**Setting biaxial strain in the (0001) plane to reach a given mean nearest-neighbour distance in Ba2Cu2SbP (P-6m2)**

Target: mean nearest-neighbour distance of Ba2Cu2SbP (P-6m2) at 2.803 Å ± 0.003 Å. Variable: biaxial strain in the (0001) plane. Method PBEsol, program GPAW 26.7.0. Runs are available only at 0, +1, +2 and +3 %.

Run 1, at 0 %: 2.784 Å. +1 % was chosen next because stretching a crystal usually moves its atoms apart and the value so far is too low. It gives 2.804 Å. The result is close enough to 2.803 Å. Search ends. Interpolated setting for exactly 2.803 Å: about +0.95 %.